Calculations with PET-MAD-S 1.6 in UPET were used to find the strain along [111] under uniaxial stress at which BaZrO3 (cubic perovskite) has a uniaxial stress of 2.589 GPa, within 0.500 GPa. Only the settings -2.4, -1.2, +1.2 and +2.4 % can be computed.

The initial run at -1.2 % resulted in -2.711 GPa. So far the result is too low. It is known that more stretching needs more tensile stress. The search therefore moves to +1.2 %. There the value is 2.552 GPa. This meets the tolerance. In total, the search required two runs.